## Screening crystals of three elements for a target density

Among 10 crystals of three elements, a crystal with a density of 6.27 g/cm³, within 0.10 g/cm³, was sought. Candidates were calculated one after another using PET-MAD-S 1.6 in UPET.

The candidates and their known mean atomic mass were as follows.

| candidate | structure | mean atomic mass (u) |
|---|---|---|
| NaNbO3 | R-3 | 33 |
| W3MoO12 | I4mm | 52 |
| MgCuSb | P6_3/mmc | 70 |
| SiGe2Sn | Fmm2 | 73 |
| ScAl2N3 | Cm | 23 |
| AlInBi2 | P-4m2 | 140 |
| PbSnS2 | R-3m | 98 |
| Co2NiSi6 | Immm | 38 |
| LuOs2Si2 | I4/mmm | 122 |
| Nb3CN2 | P-3m1 | 53 |

The choice was guided by earlier results for crystals of three elements: in most of them, a higher mean atomic mass came with a higher density.

LuOs2Si2 was calculated first and gave 12.55 g/cm³. To bring the value down toward the target, ScAl2N3 was taken next for its lower mean atomic mass of 23 u. The result was 3.36 g/cm³. A straight line through the last two results gave about 54 u for the mean atomic mass at the target. The candidate left closest to this was Nb3CN2, at 53 u, and it gave 7.91 g/cm³. The last two results, joined by a straight line, suggested a mean atomic mass of about 42 u. The next run was therefore for Co2NiSi6, at 38 u, and gave 5.07 g/cm³. A straight line through the last two results put the target at a mean atomic mass of about 44 u. Of the remaining candidates, W3MoO12 came nearest, with 52 u, and it gave 6.23 g/cm³. This crystal was accepted as the one sought, which ended the search.